We want the biaxial strain in the (010) plane at which the density of LaMnSi2 (Cmcm) reaches 5.443 g/cm³, within 0.010 g/cm³. MACE-MPA-0 calculations in MACE answer this. Only a fixed set of settings is available: -2, -1, 0, +1 and +2 %.

We start at +2 %. The result is 5.320 g/cm³. Our current result is too low. Because stretching a crystal usually lowers its density, we choose +1 % next. That run gives 5.384 g/cm³.

Fit a straight line to the last two points. It predicts the target at about +0.1 %. At 0 %, the nearest setting, we obtain 5.449 g/cm³. This is close enough. We end the search here.